At which pressure does the lattice parameter c of GaIn3Se3S (P3m1) come to 16.31 Å, to within 0.04 Å? Calculations with r2SCAN+D3(BJ) in VASP are used to find out. Only the settings 0, 1, 2 and 4 GPa can be run.

The search starts at 0 GPa, with a result of 16.62 Å. The current result is too high. Since pressure usually shortens the lattice parameters, the next run uses 1 GPa, on the side this indicates. It gives 16.31 Å. The deviation from the target is within the tolerance, which ends the search.